The aim is to find the strain along [110] under uniaxial stress at which CdTe (zinc blende) has a mean nearest-neighbour distance of 2.8087 Å, within 0.0001 Å. The mean nearest-neighbour distance is calculated with bond-order in LAMMPS 22 Jul 2025. The settings at which a run can be performed are -1.6, -0.8, 0, +0.8 and +1.6 %, and no intermediate values are available.

A first calculation at 0 % gives 2.8080 Å. +1.6 % is chosen next because the value so far is too low and stretching a crystal usually moves its atoms apart. It gives 2.8087 Å. The result matches 2.8087 Å within the tolerance. The search ends here.